Among 13 point defects in crystals that contain selenium, one with a change in volume per atom of 1.9 % is wanted. Results within 0.2 % count as a match. The change in volume per atom comes from PET-OMat-S+D3(BJ) calculations in UPET, done for one candidate after another. We begin with known values. The following table gives the distance to the site's neighbours of each candidate from earlier calculations.

```
candidate	crystal structure	defect	mean distance to neighbours (Å)
W4Se7S	P3m1	As-doped, cell of 36 atoms	2.5645
ZnHgSeS	Pmm2	Cl-doped, cell of 32 atoms	2.7479
Ga3InSe3S	P3m1	Sn-doped, cell of 32 atoms	2.5785
ScSbTe2Se	R3m	25% P	2.5559
ZrHf3Se3S5	Cm	V-doped, cell of 24 atoms	2.4690
Ga3InSe4	P3m1	16.7% Sn	2.7248
ZrHf2Se4S2	P3m1	Sb-doped, cell of 36 atoms	2.8893
ZrHf2Se3S3	P3m1	Cl-doped, cell of 36 atoms	2.6622
WMoSe2S2	P-6m2	Ga-doped, cell of 24 atoms	2.5835
BiAsTe2Se	R3m	14.3% P	2.8287
WSeS	P-6m2	25% V	2.4089
Cd5Se2S3	Cm	16.7% Bi	2.8159
W4Se5S3	Cm	P-doped, cell of 24 atoms	2.4495
```

The choice of candidate follows earlier results. For point defects in crystals that contain selenium, the distance to the site's neighbours and the change in volume per atom mostly rise together.

1. For the first run, I chose Ga-doped WMoSe2S2. Its calculated change in volume per atom is 0.8 %.
2. The last result is below the target. So I looked for a larger distance to the site's neighbours. Ga3InSe4 with 16.7% Sn has a distance to the site's neighbours of 2.7248 Å and gives 2.0 %.

The target is met by Ga3InSe4 with 16.7% Sn, with 2.0 %. It took two runs to get there.